## The formation energy across crystals of space group P-3m1: finding a match to a target

We have 14 crystals of space group P-3m1 and want one with a formation energy of −1.0077 eV/atom, give or take 0.0700 eV/atom. The formation energy is obtained from PBEsol calculations in CP2K, for one candidate after another. For reference, the table below lists the mean nearest-neighbour distance of every candidate, taken from earlier calculations.

| candidate | mean nearest-neighbour distance (Å) |
|---|---|
| Ag3Bi2 | 2.90 |
| AlInCu2O4 | 1.91 |
| BaSrSi4 | 2.68 |
| BaMgAg2P2O8 | 1.81 |
| Nb4BCS2 | 2.32 |
| AlGaCu2O4 | 1.89 |
| Ca3P2 | 2.88 |
| ZrMoN2 | 2.21 |
| AlAuSe2 | 2.67 |
| WMoTeO9 | 1.89 |
| GaInCu2O4 | 1.91 |
| Ni2Pd | 2.49 |
| Nb4BCO2 | 2.22 |
| Bi2SbTe3 | 3.21 |

We choose with a rule drawn from earlier results for crystals of space group P-3m1: a larger mean nearest-neighbour distance mostly means a higher formation energy.

1. The first candidate is BaSrSi4, with a formation energy of −0.4126 eV/atom.
2. To bring the value down, we pick Nb4BCS2, whose mean nearest-neighbour distance of 2.32 Å is smaller. This yields −0.9625 eV/atom.

That matches −1.0077 eV/atom within the tolerance, so this crystal is the one sought, found after two runs.